**Share of Ge replaced by C needed to reach a target bulk modulus in Si5Ge3 (P-43m)**

We look for the share of Ge replaced by C at which the bulk modulus of Si5Ge3 (P-43m) equals 83 GPa, allowing a tolerance of 4 GPa. The answer comes from calculations with PBEsol in VASP. Keep in mind that runs exist only for 0, 33.3, 66.7 and 100 %, so the answer must be one of these settings.

Run one is made at 66.7 %. It gives 127 GPa. This is too high, and with only one run it is not yet clear which way to go. A second run is therefore made at 33.3 %, giving 104 GPa. The last two results, joined by a straight line, reach the target at about 3 %. Taking the nearest available setting, 0 %, gives 84 GPa. The value is within the tolerance, which completes the search after three runs.